## Looking for a target change in volume per atom among point defects in crystals that contain molybdenum

Here's the question. We have 9 point defects in crystals that contain molybdenum. Which one has a change in volume per atom of −0.69 %, within 0.03 %? We calculate the change in volume per atom with SevenNet-l3i5+D3(BJ) in SevenNet 0.13.0, one candidate at a time. Each candidate has a known distance to the site's neighbours from earlier calculations. They are listed below.

\begin{tabular}{lrrr}
\hline
candidate & crystal structure & defect & mean distance to neighbours (Å) \\
\hline
MoSnS4 & P-6m2 & 11.1\% In & 2.58 \\
WMo3Se5S3 & P3m1 & 6.67\% As & 2.54 \\
W3MoS8 & Pmm2 & Br-doped, cell of 24 atoms & 2.59 \\
MoSe2 & P6\_3/mmc & P-doped, cell of 24 atoms & 2.42 \\
Mo2TeS3 & P3m1 & Bi-doped, cell of 24 atoms & 3.10 \\
Mo4Te4Se3S & P3m1 & Sb-doped, cell of 36 atoms & 2.74 \\
W2Mo2Se7S & Pm & As-doped, cell of 24 atoms & 2.54 \\
MoTeSe & P-6m2 & W-doped, cell of 24 atoms & 2.71 \\
MoSeS & P3m1 & 8.33\% As & 2.54 \\
\hline
\end{tabular}

Here is a useful trend. Among point defects in crystals that contain molybdenum, when the distance to the site's neighbours is larger, the change in volume per atom is mostly larger too. Earlier results show this. We follow it. The first run is As-doped W2Mo2Se7S, and it gives −0.19 %. That's above the target. We go for a smaller distance to the site's neighbours: P-doped MoSe2, with 2.42 Å. Result: −0.69 %. That is close enough to −0.69 %. We are done after two runs.